### Searching crystals that contain aluminium for a given Young's modulus

Our target is a Young's modulus of 65.6 GPa, within 10.0 GPa, among 11 crystals that contain aluminium. The Young's modulus is calculated one crystal at a time with PET-OMat-S in UPET 0.3.1.

For reference, these are the formation energies of the candidates from earlier calculations.

```
candidate	structure	formation energy (eV/atom)
Zr4AlN3	P6_3/mmc	-1.4782
ZrAlB4	Pmmm	-0.4441
AlCo2Ag2As	P3m1	0.0508
TiAl2GaAs4	P-4m2	-0.3475
ZrHfAlN3	P3m1	-1.5243
V2AlFe3	P4/mmm	-0.2917
YAlGa2N4	P-42m	-0.8484
Y2Sc3AlN6	Cm	-1.6718
Al2Ga2Sb3P	Cmm2	-0.1943
Al4Pt3Ir	R3	-0.9877
Al9CdCoMo	P-6m2	-0.0807
```

Earlier results for crystals that contain aluminium show that those with a higher formation energy mostly have a lower Young's modulus. We use this to guide the choice.

We begin with YAlGa2N4, which gives 155.0 GPa. That is too high, so next we take a crystal with a higher formation energy: TiAl2GaAs4, whose formation energy is −0.3475 eV/atom. It gives 59.9 GPa. So this is the crystal we wanted, and the search ends here.